This search asks which of 12 crystals that contain arsenic has a density of 9.848 g/cm³, within 0.200 g/cm³. We calculate the density with PBEsol in VASP, one candidate at a time.

The mean atomic mass is available in advance for every candidate and appears in the table below.

| candidate | mean atomic mass (u) |
|---|---|
| YAs3O8 (Cm) | 36.81 |
| GaIn6As5N2 (R3m) | 82.95 |
| As4SeS (Pc) | 68.45 |
| B4Sb3As (P-43m) | 60.43 |
| Ga5Sb2As2P (R3m) | 77.30 |
| TaWMo2As4 (P-6m2) | 107.05 |
| Rb2Al2As2O7 (Imm2) | 37.44 |
| TaNbW2As8 (Cm) | 103.41 |
| La2Al2GaAs (Imm2) | 79.40 |
| Ga4AsP3 (I-42m) | 55.84 |
| Al3SbAs2 (Imm2) | 58.76 |
| Na4HgAs2 (R-3m) | 63.20 |

The search draws on a trend from earlier results: crystals that contain arsenic with a higher mean atomic mass mostly have a higher density.

First, we calculate Na4HgAs2 and obtain 3.760 g/cm³. Since the value is too low, we move to a higher mean atomic mass and calculate TaNbW2As8 (103.41 u), which yields 9.980 g/cm³. That matches the target of 9.848 g/cm³ within the tolerance, and the search ends after two runs.